For ZnSiN2 (P3m1), the volume per atom should come to 10.48 Å³, within 0.01 Å³. Calculations with PBEsol in Quantum ESPRESSO determine the strain along [0001] under uniaxial stress needed. Calculations are available only at the following settings: -1, -0.5, 0, +0.5 and +1 %.

The search begins at +0.5 %, with a result of 10.45 Å³.

The value so far is too low. Since stretching a crystal usually gives it more volume, the next run moves to +1 %, which gives 10.48 Å³. The result is close enough to the target of 10.48 Å³, and the search stops here.